At which strain along [111] under uniaxial stress does the effective hole mass of Na2WO4 (spinel) come to 4.25 mₑ, within 0.02 mₑ? Calculations with LDA in VASP answer this. Before these calculations, all structures had been relaxed with PBEsol. Only the settings -4.5, -3, -1.5 and 0 % can be run.

The search starts at -1.5 %, which gives 4.12 mₑ. The value is too low, and the direction of change is not yet known. A second run at 0 % gives 4.25 mₑ. This satisfies the tolerance, so no further runs are needed. Total: two runs.